### Picking a crystal from crystals that contain titanium by its density

In this example we had 10 crystals that contain titanium and wanted to find one with a density of 7.2 g/cm³, within 0.2 g/cm³. We calculated the density with r2SCAN in GPAW, one candidate at a time. We already had the mean atomic mass of all candidates, as shown in the table below.

\begin{tabular}{lrr}
\hline
candidate & structure & mean atomic mass (u) \\
\hline
TiZnAg2 & Heusler & 82.2 \\
Ti3Zn2O8 & R-3m & 31.0 \\
TiGe & NiAs type & 60.2 \\
HfTiO4 & I-4m2 & 48.4 \\
Ti2Ta3Nb3C4 & P3m1 & 80.4 \\
Hf2TiNiSi4 & Pm & 72.0 \\
BaTiO3 & P4mm & 46.6 \\
Ti2Al6Mo & C222 & 39.3 \\
TiS & WC type & 40.0 \\
ZrTiN2 & R-3m & 41.8 \\
\hline
\end{tabular}

Our choice was guided by earlier results for crystals that contain titanium. In those, a higher mean atomic mass had mostly come with a higher density.

As the first candidate we took Ti3Zn2O8. The result was 4.6 g/cm³. Too low. We moved to a crystal with a higher mean atomic mass and chose TiGe, at 60.2 u. Its result was 5.6 g/cm³. The result was below the target. We therefore picked Ti2Ta3Nb3C4, with a higher mean atomic mass of 80.4 u, and got 9.7 g/cm³. The last two results defined a straight line, which met the target at a mean atomic mass of about 68.1 u. We chose Hf2TiNiSi4 (72.0 u) as the closest match and obtained 7.6 g/cm³. This search did not find a crystal, and it is worth seeing why it stopped. The results so far, read through the search rule, placed the wanted mean atomic mass between 60.2 u and 72.0 u, and no untried candidate lay in that range. The closest one was Hf2TiNiSi4, with 7.6 g/cm³. In total the search took four runs.